## A search over the biaxial strain in the (001) plane for a target birefringence of HfO2 (P4_2/nmc)

The aim is to find the biaxial strain in the (001) plane at which the birefringence of HfO2 (P4_2/nmc) equals -0.134 to within 0.004. I use PBE calculations carried out with Quantum ESPRESSO. Only the settings -2, 0, +1 and +2 % could be computed, so the answer has to be chosen from among them.

At 0 %, the first calculation yields -0.111. The value so far exceeds the target. To find the right direction, I make a second run at +1 % and find -0.132. This is close enough to -0.134 to meet the tolerance, and I stopped there.